This search asks at which biaxial strain in the (001) plane the mean nearest-neighbour distance of SiGe (Cm) reaches 2.461 Å, within 0.001 Å. GFN1-xTB calculations in tblite answer it. The data set contains runs at -1.6, -0.8, 0, +0.8 and +1.6 % only.

At 0 %, the first calculation yields 2.454 Å. Because the value is too low and stretching a crystal usually moves its atoms apart, the search chooses +1.6 % next. That run returns 2.464 Å.

A linear estimate from the last two runs puts the target near +1.12 %. We run at +0.8 %, the closest setting available, and obtain 2.460 Å. This value falls within the tolerance of the target, so the search ends here after three runs.